Goal: find which of 12 films with (11-20) faces has an ionisation energy of 6.387 eV, within 0.070 eV. Candidates are calculated one at a time with LDA in SIESTA 5.4.2. Before these calculations, all structures had been relaxed with r2SCAN.

Earlier calculations have already provided the band gap of every candidate:

| candidate | crystal structure | film | band gap (eV) |
|---|---|---|---|
| MgZn2Cd2Te5(11-20) | R3m | 4.5 Å | 2.5 |
| CdHg2Te3(11-20) | P3m1 | 9.2 Å | 1.0 |
| ScInO3(11-20) | R3m | 6.8 Å | 2.3 |
| GaP(11-20) | wurtzite | 5.7 Å | 1.1 |
| Ge4SnTe4Se(11-20) | R3m | 6.3 Å | 0.7 |
| SiGe(11-20) | wurtzite | 11.9 Å, H-capped | 1.2 |
| YAlO3(11-20) | R-3c | 10.5 Å | 4.1 |
| CdHgSeS(11-20) | P3m1 | 8.5 Å | 1.3 |
| Zn2HgTe3(11-20) | P3m1 | 4.4 Å | 2.1 |
| Mg3HgSe2S2(11-20) | P3m1 | 6.2 Å | 2.2 |
| ScInN2(11-20) | R-3m | 11.5 Å | 0.4 |
| Zr2HfS6(11-20) | P-3m1 | 4.7 Å | 0.3 |

Earlier results show that for films with (11-20) faces the band gap and the ionisation energy mostly rise together: a larger band gap, a higher ionisation energy. The choice follows this rule.

The first candidate is SiGe(11-20), with an ionisation energy of 4.555 eV.

Too low. We move to a larger band gap and take YAlO3(11-20) (4.1 eV), which gives 6.756 eV.

Above target. The next candidate, ScInO3(11-20), has a smaller band gap of 2.3 eV and gives 6.345 eV.

With the target, 6.387 eV, met, this is the crystal sought. The search ends after three runs.